### Search of crystals that contain lead by minimum direct gap

Goal: a minimum direct gap of 0.405 eV, within 0.100 eV. Candidates: 14 crystals that contain lead. Method: PBEsol in PySCF, one candidate per run. The structures come from an earlier relaxation with PBE.

Known values of the mean atomic mass for all candidates:

| candidate | mean atomic mass (u) |
|---|---|
| PbTiO3 (P4mm) | 60.61 |
| SnPb5Se2S4 (C2/m) | 120.07 |
| PbS (rock salt) | 119.63 |
| ZnPbSe2 (P3m1) | 107.63 |
| ScTaPb2O6 (Pmm2) | 73.63 |
| BaZr2PbO6 (P4/mmm) | 62.30 |
| Sr2TiPbO6 (P4/mmm) | 52.63 |
| Pb3SeS2 (P-3m1) | 127.45 |
| PbZrO3 (cubic perovskite) | 69.28 |
| CsPbBr3 (cubic perovskite) | 115.96 |
| HfTiPb2O6 (P4mm) | 73.68 |
| Ge2PbTe3 (P-3m1) | 122.54 |
| Pb5Se4S (Immm) | 138.39 |
| CdPbSe2 (Pmn2_1) | 119.39 |

Among crystals that contain lead, earlier results link mean atomic mass and minimum direct gap. A higher mean atomic mass mostly means a smaller minimum direct gap. We pick candidates on that basis.

The first candidate is PbZrO3. Its minimum direct gap comes out as 2.309 eV.

The value is too high. A higher mean atomic mass should help, so we try PbS (119.63 u). It gives 0.354 eV.

This is the crystal we were looking for.